# Locating a prescribed band gap among crystals that contain gallium

Of 12 crystals that contain gallium, one with a band gap of 1.240 eV, within 0.100 eV, is sought. Each candidate is calculated in turn with WC in FLEUR MaX-R8.1. Structural relaxation was done separately, with PBEsol.

The table gives the known mean atomic mass of each candidate.

```
candidate          mean atomic mass (u)
AlGaSbAs (C2/m)                    73.3
GaInAsP (Pmm2)                     72.6
K2GaAgCl6 (Fm-3m)                  46.8
AlGaInSb3 (P3m1)                   96.1
AlGa2BN4 (P-42m)                   29.2
GaN (zinc blende)                  41.9
Ga2InP3 (Imm2)                     57.9
Ca2GaSn (Amm2)                     67.1
Al2GaN3 (P3m1)                     27.6
ZnGa4 (P4/nbm)                     68.9
Al2GaSb3 (P3m1)                    81.5
AlGaNi6 (P4/mmm)                   56.1
```

Trend for crystals that contain gallium from earlier results: higher mean atomic mass, mostly smaller band gap. The candidates are chosen accordingly. The first candidate is Al2GaN3. Its band gap: 2.944 eV. Above the target, so the choice moves to a higher mean atomic mass. Ga2InP3 (57.9 u) gives 1.173 eV. The result matches the target 1.240 eV, so this is the crystal looked for. The search stops after two runs.